Net spin moment per atom across films that contain oxygen

This entry looks for a net spin moment per atom of 1.432 μB, to within 0.050 μB, among 14 films that contain oxygen, calculating one candidate at a time with PBEsol in the unnamed plane-wave code.

Mean nearest-neighbour distances for each candidate, from earlier calculations:

```
candidate             crystal structure                     film  mean nearest-neighbour distance (Å)
Gd2SeO2(10-11)                    P-3m1                   12.0 Å                                 2.34
Zn2CuPbO4(110)                        –   8 Å, Pb at the surface                                 1.90
NiCuO4(110)                        Imma                    4.0 Å                                 1.80
TiVO4(100)                      P-42_1m                    4.6 Å                                 1.79
V2CuO6(100)                         P-1                   13.8 Å                                 1.72
Li10V3Cr2Al5O20(100)                  –  10 Å, Cr at the surface                                 1.85
Mg4NiO5(100)                       C2/m                   17.1 Å                                 2.03
K4IrO4(100)                        I4/m                    7.8 Å                                 2.23
BiFeO3(11-20)                       R3c                    8.2 Å                                 1.96
MgZnCuO3(11-20)                    P3m1                    4.8 Å                                 1.87
Nb2Cu3O8(001)                       P-1                   17.3 Å                                 1.89
NiWO4(010)                         P2/c                   11.2 Å                                 1.84
GdScO3(001)                        Pnma                   10.9 Å                                 2.09
Ti8Cr4C3O3(110)                       –   7 Å, Cr at the surface                                 2.03
```

For films that contain oxygen, past results show a larger mean nearest-neighbour distance usually together with a larger net spin moment per atom. Candidates are picked accordingly.

The search starts with BiFeO3(11-20), whose net spin moment per atom comes out at 0.712 μB.

Below target, so the next pick is GdScO3(001), whose mean nearest-neighbour distance, 2.09 Å, is larger. Result: 1.400 μB.

That matches the target within tolerance, and the search ends with this crystal.